**The transverse strain of CoPdO2 (R-3m) as a function of the strain along [0001] under uniaxial stress**

Using r2SCAN in the unnamed plane-wave code, we seek the strain along [0001] under uniaxial stress for which the transverse strain of CoPdO2 (R-3m) comes to -0.542 %, allowing a tolerance of 0.060 %. Only the settings -2, -1, +1 and +2 % were available for the calculations, and any answer must be drawn from them.

The search opens with a run at -1 %, which gives 0.301 %. The value so far was too high. Because a crystal that is stretched in one direction usually shrinks across it, the next run used +1 %, which gave -0.279 %.

Following a linear estimate of about +1.9 % from the last two runs, we take the closest available setting, +2 %, which gives -0.538 %. This lies within the tolerance, so the search ends here.

Each run described in this section appears in the table below, arranged in the order in which it was made.

| strain (%) | transverse strain (%) |
|---|---|
| -1 | 0.301 |
| 1 | -0.279 |
| 2 | -0.538 |